The question here is which of 15 crystals that contain indium has a volume per atom of 26.36 Å³, within 0.70 Å³. We calculate the volume per atom one candidate at a time with PET-MAD-S 1.6 in UPET 0.3.1.

For every candidate we already know the mean atomic mass, listed below.

```
candidate	mean atomic mass (u)
Y4Sc3InN8 (P2/m)	44.84
AlGaInAs3 (P3m1)	72.72
Al2In3Sb2P3 (Cm)	73.49
AlGa2InBi2As2 (Pm)	106.13
In3AsP2 (Pmm2)	80.22
ScGaInN3 (I4mm)	45.25
InPd5 (R32)	107.82
Sc3In2N5 (I4/mmm)	43.45
GaInS2 (P4/mmm)	62.17
In2BiSb (R3m)	140.09
GaInN2 (P3m1)	53.14
Li4InAuSn2 (R-3m)	72.12
Al2In4SbAs5 (Cm)	84.13
VInSi2O8 (I-4m2)	29.16
YGa2InN4 (Pmmm)	49.90
```

Among crystals that contain indium, earlier results show that a higher mean atomic mass mostly comes with a larger volume per atom. This guides which candidate we try next.

1. We begin with YGa2InN4. The calculation gives 11.72 Å³.
2. With the value below the target, AlGa2InBi2As2 is tried next for its higher mean atomic mass of 106.13 u. The result is 28.67 Å³.
3. Too high. Al2In4SbAs5, whose mean atomic mass is 84.13 u, is lower in mean atomic mass and gives 27.46 Å³.
4. From the last two results, a straight line says we need a mean atomic mass of roughly 64.13 u. Among the remaining crystals, GaInS2 is nearest with 62.17 u. Its result is 20.19 Å³.
5. If we draw a straight line through the last two points, the target sits near a mean atomic mass of 80.81 u. The nearest remaining candidate is In3AsP2, at 80.22 u, which gives 26.59 Å³.

That matches the target of 26.36 Å³, and we can stop after five runs.